**Pressure as a means of adjusting the volume per atom of MgAlInO4 (R3m)**

We sought the pressure at which the volume per atom of MgAlInO4 (R3m) reaches 11.25 Å³, within 0.02 Å³, using PET-OMat-S calculations in UPET. Calculations are available only at 0, 2, 4 and 6 GPa.

The initial run at 0 GPa resulted in 11.53 Å³.
So far the result is too high. It is known that pressure lowers the volume per atom. The search therefore moves to 2 GPa. There the value is 11.39 Å³.
From the last two runs, a linear estimate puts the target at about 4.0 GPa. The run at the nearest setting, 4 GPa, yielded 11.25 Å³.
This meets the tolerance. In total, the search required three runs.